Locating the pressure at which LaYMgO4 (I4mm) reaches a set lattice parameter c

The aim is to find the pressure at which LaYMgO4 (I4mm) has a lattice parameter c of 12.0489 Å, to within 0.0080 Å. Calculations use MS2 in VASP. Runs are possible only at 0, 2, 4 and 6 GPa, so the answer is limited to these settings.

At 6 GPa, the first result is 11.9953 Å. Setting 4 GPa is tried next and gives 12.0321 Å. The choice follows from the last result being too low, since pressure usually shortens the lattice parameters.

Since the last step fell short, we go on to 2 GPa, which returns 12.0706 Å. No setting meets the tolerance. The target of 12.0489 Å lies between the results for 2 GPa and 4 GPa, which are neighbouring settings, but neither is close enough. The nearer one is 4 GPa, with 12.0321 Å. A straight line between the two results reaches the target at about 3.1 GPa.